### Solution sheet: formation energy of crystals that contain tungsten

Task: among 10 crystals that contain tungsten, find one with a formation energy of -0.21 eV/atom, within 0.04 eV/atom. Each candidate is calculated in turn with LDA in VASP 6.6.1. Earlier calculations give the volume per atom of each candidate. The table lists them.

| candidate | structure | volume per atom (Å³) |
|---|---|---|
| HfW2MoN2 | P4mm | 12.139 |
| AlWN2 | P3m1 | 10.851 |
| Nb2W2Mo | C2/m | 15.980 |
| Al3W | I4/mmm | 14.639 |
| TaCrWC | P3m1 | 12.611 |
| WSi2 | I4/mmm | 13.243 |
| AlNi2W | Heusler | 12.209 |
| Ti3WO8 | Cm | 11.042 |
| WSiGe | I4mm | 13.951 |
| NiW3 | Fm-3m | 14.325 |

We choose by volume per atom. For crystals that contain tungsten, a larger volume per atom has mostly gone with a higher formation energy. Nb2W2Mo is calculated first. Its formation energy is -0.07 eV/atom. The result is above the target. We pick a crystal with a smaller volume per atom. This is Al3W, at 14.639 Å³. It gives -0.11 eV/atom. A linear estimate from the last two results gives a volume per atom of about 11.286 Å³. The closest remaining candidate is Ti3WO8 (11.042 Å³). Its result is -3.13 eV/atom. The last two results give a straight line. The target lies at a volume per atom of about 14.520 Å³. Of the candidates left, NiW3 is closest (14.325 Å³). It gives 0.26 eV/atom. From the last two results, a straight line points to a volume per atom near 13.870 Å³. WSiGe is nearest among the rest, at 13.951 Å³. It gives -0.21 eV/atom. This crystal fits. The search stops here.